The question is which of 8 elemental crystals has an elastic constant C11 of 264 GPa, within 10 GPa. The elastic constant C11 is calculated with PET-OMat-S in UPET 0.3.1, one candidate after the other.

Below is the volume per atom for each candidate. These values come from earlier calculations.

| candidate | volume per atom (Å³) |
|---|---|
| Mg (hcp) | 22.7 |
| Mg (fcc) | 22.9 |
| Be (hcp) | 7.8 |
| Cs (fcc) | 116.4 |
| Hf (fcc) | 22.4 |
| Ni (hcp) | 10.8 |
| Pt (hcp) | 15.7 |
| Ni (Fd-3m) | 11.3 |

Among elemental crystals, a larger volume per atom mostly goes with a lower elastic constant C11. Earlier results show this, and the search uses it.

First candidate: Hf. Result: 116 GPa. This falls short. The next candidate, Be, has a smaller volume per atom of 7.8 Å³. Its result is 270 GPa. The target is met by Be, with 270 GPa, after two runs.